Finding the biaxial strain in the (010) plane that gives NbW2Mo3 (Cmm2) the wanted volume per atom

The question here is which biaxial strain in the (010) plane gives NbW2Mo3 (Cmm2) a volume per atom of 16.683 Å³, within 0.060 Å³, and we settled it with PET-MAD-S 1.6 calculations in UPET 0.3.1. Calculations are available only at -3, -1.5, 0, +1.5 and +3 %, so the answer is limited to these settings.

A first calculation at 0 % yields 16.197 Å³. Given that stretching a crystal usually gives it more volume, a value that is too low points toward +3 %, and the run there gave 16.796 Å³. Between 0 % and +3 % the value passes the target, so +1.5 % is chosen next. The result is 16.504 Å³. None of the available settings gives a result within the tolerance of the target. The target, 16.683 Å³, sits between the results at the adjacent settings +1.5 % and +3 %. The closer one is +3 %, at 16.796 Å³, and linear interpolation places the target at roughly +2.4 %.